Among 12 crystals of space group I-4m2 that contain phosphorus, a crystal with a longitudinal speed of sound of 4.848 km/s, within 0.090 km/s, was sought. Candidates were calculated one after another using GFN1-xTB in tblite. The table below gives the known mean atomic mass of each candidate.

| candidate | mean atomic mass (u) |
|---|---|
| Ga3As2P | 65 |
| GaIn2AsP2 | 73 |
| AlIn4P5 | 64 |
| Al3Ga4As6P | 60 |
| B3PN2 | 15 |
| Ga3AsP2 | 58 |
| AlGa2P3 | 43 |
| AlIn2AsP2 | 66 |
| Ga5As4P | 68 |
| Al5AsP4 | 33 |
| Al3As2P | 44 |
| AlGa2As2P | 58 |

For crystals of space group I-4m2 that contain phosphorus, earlier results indicated that longitudinal speed of sound mostly fell as mean atomic mass rose, with a higher mean atomic mass giving a lower longitudinal speed of sound. Candidates were chosen accordingly.

For the first candidate, Ga3AsP2, the calculated longitudinal speed of sound was 5.189 km/s.

Since the last result exceeded the target, Al3Ga4As6P was tried next, as its mean atomic mass of 60 u was higher. It gave 4.819 km/s.

This crystal was within the tolerance of the target, and the search ended after two runs.